Biaxial strain in the (0001) plane as a means of setting the minimum direct gap of Al2O3 (R-3c)

Using VASP 6.6.1 with PBE, we determine the biaxial strain in the (0001) plane at which the minimum direct gap of Al2O3 (R-3c) comes to 6.164 eV, allowing a tolerance of 0.040 eV. Runs are limited to -1.6, -0.8, 0, +0.8 and +1.6 %, and no intermediate settings are available.

We begin at 0 %, which gives 5.853 eV. The value falls short of the target. Since one run alone does not indicate the direction, we try −1.6 % next and obtain 6.154 eV. The deviation from the target is now within the tolerance. In all, two runs were made.